Share of P replaced by As and the density of Y3ZnTlP4 (P-43m)

Target: a density of 4.57 g/cm³ within 0.03 g/cm³ for Y3ZnTlP4 (P-43m). Variable: share of P replaced by As. Calculations: PBE, VASP. The admissible settings are 0, 25, 50, 75 and 100 %, and no others.

The first run is at 50 % and gives 4.39 g/cm³. The value is too low. One run does not give the direction, so a second run follows at 100 %: 4.71 g/cm³.

The linear estimate is about 78 %, and the nearest setting available is 75 %. It gives 4.55 g/cm³. 4.55 g/cm³ at 75 % is within the tolerance. Search finished after three runs.

The following table gives every run above, in chronological order.

```
share replaced (%),density (g/cm³)
50,4.39
100,4.71
75,4.55
```